## Matching a required band gap within a set of crystals of 5 elements

Which of 10 crystals of 5 elements has a band gap of 4.09 eV, within 0.20 eV? Candidates were calculated one at a time using PBEsol in Quantum ESPRESSO. Values of formation energy for all candidates, taken from previous calculations, were as follows.

| candidate | formation energy (eV/atom) |
|---|---|
| Sc2Al2GaInN6 (P4mm) | -1.041 |
| Al8CoPtRh4Ru2 (I4mm) | -0.919 |
| ZrHfSiGeO8 (P2) | -2.935 |
| LaScInBiO6 (Pm) | -2.355 |
| BaSrZrTiO6 (Pmm2) | -3.305 |
| Y4Al2Si4SnPb (P-1) | -0.550 |
| Zn3Al2GaIn3O12 (Cm) | -1.980 |
| CsRbNaScF6 (P4/nmm) | -3.338 |
| NaLiTiMoO6 (R3) | -2.401 |
| KLaHfTiO6 (Pmm2) | -3.264 |

The choice was guided by earlier results for crystals of 5 elements, among which a higher formation energy mostly went with a smaller band gap.

The first candidate was LaScInBiO6, with a band gap of 2.02 eV.

Since the value fell short of the target, CsRbNaScF6 was chosen for its lower formation energy of -3.338 eV/atom. The result was 7.12 eV.

Drawing a straight line through the last two points gave a formation energy of about -2.754 eV/atom. ZrHfSiGeO8, with -2.935 eV/atom, was nearest among those left and yielded 4.18 eV.

This crystal fulfilled the target, 4.09 eV, and the search ended after three runs.